Among 9 crystals that contain phosphorus, one is sought whose density equals 3.34 g/cm³ to within 0.07 g/cm³. Candidates are calculated one by one with LDA in CP2K. Known values of mean atomic mass for the candidates are listed below.

```
candidate	structure	mean atomic mass (u)
Al5GaP3N3	Cm	28
Al2InP2N	P3m1	41
Al5InAs2P4	Cm	44
In2SbP	P4/mmm	96
AlGaInP3	Cm	51
SbAsP2	P1	65
B4As2PN	Pmm2	30
MgNiPI	Pmm2	60
AlSb2P3	P-3m1	61
```

Earlier results for crystals that contain phosphorus show that those with a higher mean atomic mass mostly have a higher density. This guides the choice.

Al5GaP3N3 is calculated first and gives a density of 3.24 g/cm³. A value below the target calls for a higher mean atomic mass. The choice is B4As2PN, whose mean atomic mass is 30 u, and its result is 3.38 g/cm³. The target was 3.34 g/cm³. This crystal meets it within the tolerance, so the search stops here.